We ask which of 16 crystals that contain tin has a minimum direct gap of 2.55 eV, within 0.08 eV. The minimum direct gap is calculated with HSE06 in the unnamed code, one candidate at a time. The geometries were taken from an earlier relaxation with rVV10.

The following table gives the mean atomic mass, already available for all candidates.

```
candidate	mean atomic mass (u)
Ge3Sn5O8 (Cm)	58.7
CdSnO2 (P4mm)	65.8
HfSn4S10 (P-3m1)	64.9
GeSnSe2 (Pmn2_1)	87.3
GeSnSb4Te8 (R-3m)	121.4
GeSnTeSe (R3m)	99.5
Sc2SnTe4 (R-3m)	102.7
SnS (Pnma)	75.4
HfGe3Sn2O9 (P4mm)	51.9
ZnSnO2 (P2_1/m)	54.0
SnO (Cmce)	67.4
GeSnS2 (Pmn2_1)	63.9
MgSn3O4 (P4mm)	55.6
ZnSnO2 (Pmma)	54.0
ZrSn3S8 (P-3m1)	58.7
Sn3Se2S4 (P-3m1)	71.4
```

Earlier results for crystals that contain tin show that those with a higher mean atomic mass mostly have a smaller minimum direct gap. This trend guides the choice among the candidates.

For ZrSn3S8, the first candidate, the calculated minimum direct gap is 2.24 eV.

That falls short of the target, which points to a lower mean atomic mass. The next candidate is HfGe3Sn2O9 (51.9 u), and it yields 3.54 eV.

Drawing a straight line through the two most recent results, the target corresponds to a mean atomic mass of roughly 57.1 u. Of the candidates left, MgSn3O4 (55.6 u) is nearest, and its result is 2.52 eV.

That crystal meets the target within the tolerance, so the search concludes here, having taken three runs.